## Finding the pressure that gives La2ScFeO6 (R-3) a chosen lattice parameter a

At which pressure does La2ScFeO6 (R-3) reach a lattice parameter a of 5.5586 Å, within 0.0100 Å? We determine this by PET-OMat-S calculations with UPET. Keep in mind that calculations are possible at 0, 5, 10 and 20 GPa and at no other settings.

We begin with 0 GPa, which yields 5.6952 Å.

Known from physics: pressure usually shortens the lattice parameters. With the current value too high, the search moves to 10 GPa and obtains 5.5603 Å. That is close enough to the target, and no further run is needed.